Target: a band gap of 1.019 eV, within 0.070 eV. Candidates: 10 crystals that contain tellurium. Each is calculated in turn with HSE06@PBE in GPAW. The calculations used structures relaxed earlier with r2SCAN.

The table lists the known mean atomic mass of each candidate.

| candidate | structure | mean atomic mass (u) |
|---|---|---|
| ZnTeO4 | P2/c | 43 |
| CdPb3Te2Se2 | R-3m | 143 |
| BaTeF6 | Fdd2 | 47 |
| Cd3TeSeS | Imm2 | 96 |
| Cd4HgTe5 | I-4 | 129 |
| MgZnCd3Te4Se | C222 | 102 |
| Be5HgTe6 | Cm | 84 |
| Cs2TeI4Cl2 | I4/mmm | 108 |
| Zn2BeTeS2 | Imm2 | 55 |
| ZnCd4Te5 | Imm2 | 115 |

Among crystals that contain tellurium, a higher mean atomic mass mostly goes with a smaller band gap. Earlier results show this. The search uses it as a guide.

First, CdPb3Te2Se2 is tried. Its band gap is 0.851 eV.

Too low. The next pick is Cd4HgTe5, whose mean atomic mass is lower, at 129 u. It gives 1.029 eV.

The condition is fulfilled by this crystal. No further candidates are examined.